Calculations with PBE+D3(BJ) in GPAW 26.7.0 are used to find the biaxial strain in the (0001) plane for which GaIn3Se3S (P3m1) attains an in-plane stress of -1.53 GPa, to within 0.10 GPa. The settings considered here are restricted to -1.6, -0.8, +0.8 and +1.6 %.

A first calculation at -0.8 % gives -0.73 GPa. It is known that more stretching needs more tensile stress. With the current value too high, the calculation was therefore repeated at -1.6 %, which yielded -1.51 GPa. With this value, the target of -1.53 GPa is met within the tolerance, so the search was ended after two runs.